The goal is a change in volume per atom of -0.8 % for AlNiRu2 (Heusler), with a tolerance of 0.1 %. We vary the pressure and calculate each case with PBEsol in VASP. Only a fixed set of settings can be run: 2, 4, 6 and 8 GPa.

The search begins at 6 GPa, and this run gives -2.3 %.

Too low. Since one run gives no direction, the next run is at 4 GPa, and it yields -1.6 %.

From the last two points, a straight line predicts the target at roughly 1.7 GPa. At 2 GPa, the nearest available setting, we get -0.8 %.

At 2 GPa we obtain -0.8 %, and the target is met. In total the search took three runs.